Finding the biaxial strain in the (010) plane that gives WAs2 (C2/m) a set volume per atom

The volume per atom of WAs2 (C2/m) depends on the biaxial strain in the (010) plane. We look for the setting that gives 16.931 Å³, within 0.040 Å³. Each run uses HSE06 in the unnamed code. The runs exist for -1.2, 0, +1.2 and +2.4 %, and for no other settings.

The search starts at 0 %, with a result of 16.683 Å³. Here stretching a crystal usually gives it more volume. Our result is too low, so +1.2 % is the sensible next step. It yields 16.958 Å³. We are within the tolerance now, and the search stops after two runs. An interpolation gives about +1.08 % for exactly 16.931 Å³.